The task is to find, among 15 crystals that contain zinc, a crystal with a density of 9.4 g/cm³, within 0.2 g/cm³. Each candidate is calculated in turn with PBE in the unnamed plane-wave code.

Below, each candidate is listed with its mean atomic mass, which we already know.

| candidate | mean atomic mass (u) |
|---|---|
| ZnO (zinc blende) | 41 |
| Zn4O (P-3m1) | 56 |
| ZnCdSe4S2 (Cmmm) | 70 |
| ZnF2 (fluorite) | 34 |
| ZnS (Cmmm) | 49 |
| ZnCu (Cmcm) | 64 |
| MgZn3O4 (Pm-3m) | 36 |
| ZnSn2N2 (P4mm) | 66 |
| ZnCd3O4 (P-4m2) | 58 |
| Zn5CdO6 (P-4m2) | 45 |
| ZnCd3O4 (P4/mmm) | 58 |
| ZnMo2 (I4/mmm) | 86 |
| ZnCd5O6 (Pmmm) | 60 |
| Mg2ZnS3 (P-3m1) | 35 |
| ZnS (P3m1) | 49 |

In earlier results for crystals that contain zinc, mean atomic mass and density mostly rise together: a higher mean atomic mass tends to mean a higher density.

For ZnF2, the first candidate, we obtain 5.2 g/cm³. Since the result is below the target, we pick a crystal with a higher mean atomic mass, namely ZnCdSe4S2 (70 u). It gives 4.7 g/cm³. The result for ZnCdSe4S2 moved away from the target, against the rule of thumb, so the mean atomic mass is not all that counts. The search goes on. We need to go up, so we try a higher mean atomic mass: ZnMo2 at 86 u, which gives 9.3 g/cm³. That matches the target of 9.4 g/cm³, so this is the crystal we were looking for, found after three runs.